The search covers 14 crystals that contain lead. Target: a formation energy of -1.1159 eV/atom, within 0.1000 eV/atom. Each candidate is calculated in turn, with PBE in CP2K 2026.2. Earlier calculations give the volume per atom of each candidate:

```
candidate           volume per atom (Å³)
Ti3Pb3S2O2 (C2)                    20.46
Ba2HfPbO6 (Fm-3m)                  15.68
Pb3Se2S (P-3m1)                    29.15
TaAlPb2O6 (P4/mmm)                 12.55
GeSnPbC (Pmm2)                     24.87
SiGePb2O8 (Pmmm)                   11.93
ZrHf2Pb3O9 (Amm2)                  14.67
ScPb2BiO6 (Fm-3m)                  14.82
GaPb3PO7 (P6_3mc)                  17.10
Si2SnPbC2 (Cm)                     19.11
Pb4Se3S (Pm-3m)                    29.76
Si3SnPbC3 (Cm)                     16.21
PbTiO3 (Amm2)                      13.11
LaNbPb2O6 (Fm-3m)                  16.41
```

Earlier results cover crystals that contain lead. In these, the formation energy is mostly higher where the volume per atom is larger. The search uses this as a guide. The opening candidate, Si3SnPbC3, yields 0.6313 eV/atom. Too high. SiGePb2O8, with a smaller volume per atom of 11.93 Å³, comes next. It yields -1.0882 eV/atom. The result matches -1.1159 eV/atom. This crystal is the answer.